To find the share of Ni replaced by Ag at which AlNi (CsCl type) had a mean nearest-neighbour distance of 2.734 Å, within 0.010 Å, a series of LDA calculations was run in VASP. Runs could be performed only at 0, 25, 50, 87.5 and 100 %.

A first run was made at 50 % and gave 2.591 Å.

The value lay below the target, but one run did not indicate the direction of change. A second run at 0 % gave 2.457 Å.

The change had been in the wrong direction, so 87.5 %, on the opposite side, was tried next and gave 2.641 Å.

That step moved towards the target without reaching it, and a run further on, at 100 %, gave 2.737 Å.

The search was therefore finished, having reached 2.734 Å within the tolerance.

An interpolation between the runs placed exactly 2.734 Å at about 99.6 %.